# Dependence of the band gap of KAlTe2 (I4/mcm) on biaxial strain in the (001) plane

For KAlTe2 (I4/mcm), we seek the biaxial strain in the (001) plane at which the band gap comes to 3.26 eV within 0.01 eV, using GLLB-SC calculations in GPAW 26.7.0. Geometries come from a separate, earlier relaxation with PBEsol. Calculations are available only at -2, -1, 0, +1 and +2 %, so the answer must be chosen from these settings.

Starting at -2 % gives 3.08 eV. The value from the first run, made at a limiting setting, falls below the target. The search therefore continues on the only side left, where -1 % gives 3.12 eV. A linear estimate from the last two results puts the target at about +2.5 %, so the run is made at +2 %, the closest setting available, and gives 3.26 eV. The result is within the tolerance, which ends the search after three runs.